We ask at which biaxial strain in the (100) plane the minimum direct gap of AlGaIn2O6 (Cm) reaches 1.774 eV, within 0.005 eV, and answer this with PBE calculations in VASP 6.6.1. No settings other than -0.5, 0, +0.5 and +1 % were considered in the runs.

A first calculation at 0 % gives a value of 1.740 eV. Being below the target, this result calls for a second run to fix the direction. At +1 %, the value is 1.672 eV. Fitting a straight line to the last two results gives an estimate of about -0.50 %. The nearest available choice is -0.5 %, where the calculation returns 1.774 eV. The value falls within the tolerance, and the search stops here, having used three runs.

The runs discussed so far are gathered below, arranged in the sequence in which they were performed.

```
strain (%)  minimum direct gap (eV)
0                             1.740
1                             1.672
-0.5                          1.774
```